## Searching films with (10-10) faces for a target ionisation energy

Which of 14 films with (10-10) faces has an ionisation energy of 8.602 eV, within 0.200 eV? The ionisation energy is calculated with PBEsol in GPAW, one candidate at a time. Earlier calculations give the band gap of each candidate:

\begin{tabular}{lrrr}
\hline
candidate & crystal structure & film & band gap (eV) \\
\hline
LiYSi(10-10) & P-62m & 6.0 Å & 0.30 \\
NaLi2H3(10-10) & P-3m1 & 13.1 Å & 2.75 \\
CuI(10-10) & wurtzite & 3.6 Å & 1.81 \\
BaCa2F6(10-10) & P-3m1 & 3.5 Å & 5.91 \\
SiO2(10-10) & P3\_121 & 10.0 Å & 3.88 \\
CdTe(10-10) & P3\_121 & 17.0 Å & 0.53 \\
Ge3Sn(10-10) & P-3m1 & 10.8 Å, H-capped & 0.26 \\
ZnO(10-10) & wurtzite & 11.2 Å & 0.86 \\
Mg6Te5Se(10-10) & P-3m1 & 3.6 Å & 0.43 \\
MgSn2Br6(10-10) & P-31m & 6.2 Å & 2.31 \\
Zn3TeSe2(10-10) & – & 10 Å, Te at the surface & 1.10 \\
LuF3(10-10) & P-3m1 & 10.1 Å & 6.32 \\
Sc2GaN3(10-10) & P-3m1 & 10.8 Å & 1.06 \\
Zn3Te2Se(10-10) & – & 11 Å, Se at the surface & 1.53 \\
\hline
\end{tabular}

The choice of candidate rests on a trend from earlier results for films with (10-10) faces. Those with a larger band gap mostly show a higher ionisation energy.

1. For the first candidate, ZnO(10-10), the result is 5.854 eV.
2. Too low, so we move to a larger band gap. For SiO2(10-10), with 3.88 eV, the result is 7.851 eV.
3. The result is too low. With a larger band gap of 5.91 eV, BaCa2F6(10-10) is next and gives 7.875 eV.
4. This is too low, so the next candidate has a larger band gap: LuF3(10-10), at 6.32 eV. It gives 8.603 eV.

Its value matches the target of 8.602 eV within the tolerance, so this is the crystal we were looking for.